Here we search among 9 crystals of space group P6_3/mmc for a crystal with a minimum direct gap of 2.5 eV, give or take 0.1 eV. Each candidate is calculated separately with WC in Quantum ESPRESSO.

Earlier calculations have already provided the volume per atom for every candidate, as shown in the table below.

| candidate | volume per atom (Å³) |
|---|---|
| LiTaTe2 | 22.10 |
| ScN | 13.17 |
| Na2S | 20.27 |
| PbTe | 41.48 |
| InCuO2 | 13.61 |
| C | 5.66 |
| Na2Se | 22.75 |
| Na2Te | 27.58 |
| AlCuO2 | 9.99 |

For crystals of space group P6_3/mmc, earlier results suggest that a larger volume per atom usually goes together with a smaller minimum direct gap. This gives us a useful hint about which candidate to try next.

The first candidate is ScN, and the calculation gives a minimum direct gap of 1.1 eV. The result is too low. Following our rule, we turn to C, which has a smaller volume per atom of 5.66 Å³, and obtain 5.3 eV. A linear estimate from the last two results gives a volume per atom of about 10.67 Å³. The closest remaining candidate is AlCuO2, at 9.99 Å³. The result is 2.5 eV. So this is the crystal we were looking for, with a result close enough to 2.5 eV. The search took three runs.